# Locating the strain along [010] under uniaxial stress at which Si3SnO8 (C2/m) attains a given mean nearest-neighbour distance

At what strain along [010] under uniaxial stress does the mean nearest-neighbour distance of Si3SnO8 (C2/m) reach 1.7841 Å, within 0.0010 Å? We answer this with PBEsol calculations in VASP. Runs are limited to -3, -2, -1 and 0 %, and no intermediate settings are available.

A first calculation is made at 0 % and gives 1.8077 Å.

So far the value is too high. It is known that stretching a crystal usually moves its atoms apart. The search therefore moves to -2 %, which gives 1.7915 Å.

The last two results define a straight line that meets the target at about -2.9 %. At -3 %, the nearest setting available, the value is 1.7836 Å.

This agrees with the target of 1.7841 Å within the tolerance, and the search ends after three runs.